### Screening films with (11-20) faces for a target electron affinity

We search 10 films with (11-20) faces for an electron affinity of 3.8 eV, within 0.1 eV. One candidate is calculated at a time, with optB88-vdW in CP2K 2026.2. For each candidate, the band gap is known from earlier calculations. The table shows these values.

```
candidate             crystal structure                   film  band gap (eV)
InAlSb2(11-20)                     P3m1                  4.5 Å          1.466
ZnCdTeSe(11-20)                     R3m                  4.3 Å          2.069
CdTe(11-20)                    wurtzite                 13.8 Å          1.251
SnPbSe2(11-20)                     R-3m                  4.3 Å          1.312
Y6Sc3Al3S4O14(11-20)                  –  8 Å, S at the surface          2.962
Li2ClF(11-20)                      P3m1                 10.7 Å          5.438
AlGaAsN(11-20)                     P3m1                  7.1 Å          0.481
ZnSiN2(11-20)                      P3m1                  9.1 Å          1.013
RbLaS2(11-20)                      R-3m                  8.5 Å          2.370
Si2GeC(11-20)                    P6_3mc                  6.9 Å          0.498
```

The choice follows a trend seen in earlier results for films with (11-20) faces. When the band gap is larger, the electron affinity is mostly smaller.

Candidate 1 is RbLaS2(11-20), with a result of 2.0 eV.

The result is below the target. Next is Si2GeC(11-20), whose band gap is smaller, at 0.498 eV. It gives 4.0 eV.

Too high. We pick a candidate with a larger band gap, ZnSiN2(11-20) (1.013 eV). The result is 4.3 eV.

ZnSiN2(11-20) goes the wrong way. The band gap alone does not decide the result. We continue. Since the result is too high, the next candidate has a larger band gap. ZnCdTeSe(11-20), with 2.069 eV, gives 3.6 eV.

By a straight line through the last two points, the target lies at a band gap near 1.767 eV. We pick InAlSb2(11-20), with 1.466 eV. It gives 3.8 eV.

This crystal meets the target of 3.8 eV. The search ends here.